The task is to find the strain along [110] under uniaxial stress at which TeSe (P4/mmm) has a maximum zone-centre phonon frequency without LO shift of 175.4 cm⁻¹, to within 0.8 cm⁻¹, using calculations with PBEsol in SIESTA. Keep in mind that runs are available only at -2.25, -1.5, -0.75 and 0 %, so the answer has to be one of these values.

We begin with a run at 0 %, which gives 160.3 cm⁻¹.

Run one took an extreme setting and fell short. Settings on one side are all that is left. Trying -1.5 % gives 173.8 cm⁻¹.

That moved us towards the target without reaching it, so the next run is further on, at -2.25 %. It gives 175.8 cm⁻¹.

This result is within the tolerance, which completes the search.